## Determination of the pressure at which TiAl (P4/mmm) attains a target basal-plane phonon-limited resistivity at 300 K

It was to be determined at which pressure the basal-plane phonon-limited resistivity at 300 K of TiAl (P4/mmm) comes to 12.85 μΩ cm within 0.08 μΩ cm. Calculations were performed with the unnamed code at the r2SCAN level. For this search, computations are limited to the settings 0, 2, 4, 6 and 8 GPa.

At 2 GPa, a value of 14.02 μΩ cm was obtained in the first run. The first value lies above the target. To establish which way to proceed, a second run was carried out at 6 GPa. The result was 13.19 μΩ cm. According to a straight line through the last two runs, the target lies at about 7.6 GPa. The closest setting available, 8 GPa, gave 12.84 μΩ cm. The target of 12.85 μΩ cm is thus met within the tolerance, and the search is ended after three runs.